# Which thickness of a film with (100) faces gives the density of states near the Fermi level we want for MoP2 (C2/m)

The question for this entry: at which thickness of a film with (100) faces does the density of states near the Fermi level of MoP2 (C2/m) reach 0.656 states/eV per atom, within 0.020 states/eV per atom? We answer it with PBE calculations in GPAW 26.7.0. Runs are possible only at 3.7, 7.4, 11.1 and 14.9 Å.

A first calculation at 11.1 Å yields 0.400 states/eV per atom.

Too low, but one point says nothing about the direction. A second run at 14.9 Å gives 0.355 states/eV per atom.

Since the last step took us further off, the next setting is 7.4 Å, on the opposite side. It yields 0.474 states/eV per atom.

Going further in the same direction, we run at 3.7 Å and obtain 0.661 states/eV per atom.

That is within the tolerance, so the search ends here.